# The biaxial strain in the (10-10) plane that gives SrBi2O6 (P-31m) a chosen density

Runs with r2SCAN in the unnamed code determine the biaxial strain in the (10-10) plane at which SrBi2O6 (P-31m) has a density of 6.932 g/cm³, within 0.020 g/cm³. Runs are possible at 0, +1.5, +3 and +4.5 % only.

The initial setting is +3 %, and the result is 6.677 g/cm³. So far the result is too low, and stretching a crystal usually lowers its density. The next run therefore uses 0 % and yields 6.925 g/cm³. With this result inside the tolerance, the search concludes after two runs.